### Minimum direct gap among crystals of two elements

Which of 10 crystals of two elements has a minimum direct gap of 5.2 eV, within a tolerance of 0.2 eV? To answer this, the minimum direct gap is computed for each candidate in turn with optB88-vdW in CP2K 2026.2. The table below lists the mean nearest-neighbour distance of every candidate, taken from earlier calculations.

```
candidate         mean nearest-neighbour distance (Å)
LiH (P6_3/mmc)                                 1.8961
Li2O (Pnma)                                    1.9655
Na3P (ReO3 type)                               2.7524
LiH (rock salt)                                2.0060
SnTe (rock salt)                               3.2501
SnS (Pnma)                                     2.6893
PdP2 (C2/c)                                    2.2763
CdCl2 (R-3m)                                   2.6745
Na3Sb (P6_3/mmc)                               3.1305
SF6 (Im-3m)                                    1.6104
```

The choice of candidates rests on earlier findings for crystals of two elements, according to which their mean nearest-neighbour distances and minimum direct gaps mostly vary in opposite directions.

The first candidate is Na3P, and its minimum direct gap comes out at 0.6 eV. This result is too low, so a crystal with a smaller mean nearest-neighbour distance is taken next: SF6, whose mean nearest-neighbour distance is 1.6104 Å. It gives 5.3 eV. This crystal thus satisfies the condition of the search, which ends here.